Band gap across crystals that contain tin

Using RPBE in SIESTA, candidates from 15 crystals that contain tin are calculated one after the other until one has a band gap within 0.1 eV of 1.8 eV. The table below collects the volume per atom of each candidate, known from previous calculations.

```
candidate          structure  volume per atom (Å³)
La3Sn2N3O4              Immm                15.550
SrSnO3                I4/mcm                14.326
MgSnN2                  P3m1                15.154
Si6GeSnO16                C2                15.231
Ba2TiSnO6               P4mm                14.591
GeSn             zinc blende                31.606
HfSiSnO6                  P2                20.689
Ni3Sn2S2                R-3m                17.582
SiSn                    C2/c                28.331
Ba2TiSnO6              Fm-3m                14.305
Si3Sn                    R3m                24.699
CuAg2Sn                 Pmmn                18.750
ZrSnO3      cubic perovskite                14.821
Si3Sn                   Imm2                24.463
Ge2SnPb                P-4m2                33.492
```

Within crystals that contain tin, earlier results mostly pair a larger volume per atom with a smaller band gap. The selection follows this.

1. For MgSnN2, the first candidate, the calculated band gap is 0.0 eV.
2. The result lies below the target, so the search moves to a smaller volume per atom. Ba2TiSnO6 (Fm-3m), at 14.305 Å³, gives 2.2 eV.
3. The result lies above the target, so the search moves to a larger volume per atom. ZrSnO3, at 14.821 Å³, gives 1.8 eV.

This is the crystal we were looking for, so the search stops here.